### Setting the lattice parameter c of In2AsP (P-4m2) by variation of pressure

For In2AsP (P-4m2), the pressure was sought at which the lattice parameter c equalled 5.9542 Å to within 0.0030 Å. The lattice parameter c was calculated with PBEsol using Quantum ESPRESSO 7.5. No settings other than 0, 0.5, 1 and 2 GPa could be used for the runs.

The first run, at 0 GPa, gave 5.9702 Å. The current value was too high, and because pressure usually shortens the lattice parameters, the search turned to the side this implied. At 1 GPa the result was 5.9385 Å. The last two results, joined by a straight line, pointed to roughly 0.50 GPa. Since 0.5 GPa was the nearest available setting, the run was made there, giving 5.9539 Å. As this was within the tolerance, the search stopped at that point.